### Screening films with (100) faces for a target ionisation energy

Which of 12 films with (100) faces has an ionisation energy of 6.268 eV? A deviation of up to 0.100 eV is accepted. The ionisation energy is computed with PBE in CP2K, for one crystal after another. The crystal structures were relaxed beforehand with PBEsol.

Earlier calculations provide the starting data. The table lists the band gap for each candidate.

| candidate | crystal structure | film | band gap (eV) |
|---|---|---|---|
| ZnCl2(100) | Pna2_1 | 6.4 Å | 4.4 |
| Mg5ZnO6(100) | C2/m | 12.7 Å | 3.3 |
| Rb2CdCl4(100) | I4/mmm | 13.0 Å | 3.2 |
| ZrO2(100) | Pca2_1 | 7.9 Å | 3.6 |
| Pb5TeSe4(100) | C2/m | 6.3 Å | 0.5 |
| LaCuSeO(100) | P4/nmm | 4.0 Å | 1.2 |
| SiGe3Sn2(100) | Imm2 | 8.3 Å, H-capped | 0.5 |
| CdPbSe2(100) | Pmn2_1 | 6.1 Å | 0.8 |
| Zr4As4C(100) | I4/mmm | 4.6 Å | 0.6 |
| Al2B3N5(100) | C2 | 12.5 Å | 3.6 |
| RbTlO(100) | P4/nmm | 10.2 Å | 0.6 |
| Hf4P4C(100) | I4/mmm | 4.5 Å | 0.6 |

For films with (100) faces, earlier results show a trend. Where the band gap is larger, the ionisation energy is mostly higher. The choice of candidates follows this trend.

1. The search starts with CdPbSe2(100). The result is 4.888 eV.
2. The result lies below the target. The search moves to a larger band gap. The next candidate is Rb2CdCl4(100), with 3.2 eV. It yields 6.260 eV.

This is the crystal the search was looking for. It was found after two runs.